Candidates from a set of 15 crystals that contain indium are calculated in turn, with SevenNet-l3i5 in SevenNet, until one has a maximum zone-centre phonon frequency without LO shift within 20 cm⁻¹ of 673 cm⁻¹. Values of the mean nearest-neighbour distance from earlier calculations are given below for all candidates.

```
candidate     structure  mean nearest-neighbour distance (Å)
La2ScIn9          P-3m1                               3.2234
Li3InS2            Cmme                               2.3850
AlIn2Cu3O6        P-3m1                               1.9219
Hf2InCuO6        P4/mmm                               2.1966
Y2Sc2InN5           R3m                               2.3485
InSbF6              R-3                               2.0564
YSc2InN4          I-4m2                               2.2688
InBSbP             Pmm2                               2.1964
YGaInN3            I4mm                               2.1562
ScInO3              R3c                               2.0979
In2NiPdSn4        P-3m1                               2.7161
Al2GaInO6            R3                               1.9365
ScAl2InO6          Imm2                               1.9442
Ga2In3Sb3As2         Cm                               2.6502
LaNb2InO7         I-4m2                               2.0923
```

Earlier results for crystals that contain indium show that those with a larger mean nearest-neighbour distance mostly have a lower maximum zone-centre phonon frequency without LO shift. This guides the choice.

The search starts with ScAl2InO6, which gives 712 cm⁻¹. The result exceeds the target. The next candidate should have a larger mean nearest-neighbour distance, and LaNb2InO7, at 2.0923 Å, is chosen. It yields 805 cm⁻¹. Contrary to the expected tendency, LaNb2InO7 lies further from the target than before. The mean nearest-neighbour distance alone does not decide the outcome, and the search goes on. Since the value is too high, the search moves to a larger mean nearest-neighbour distance. YSc2InN4, with 2.2688 Å, gives 503 cm⁻¹. A straight line through the last two results puts the target at a mean nearest-neighbour distance of about 2.1694 Å. Of the remaining candidates, YGaInN3 is nearest, with 2.1562 Å. It gives 658 cm⁻¹. The search is complete. This crystal is the one that was looked for.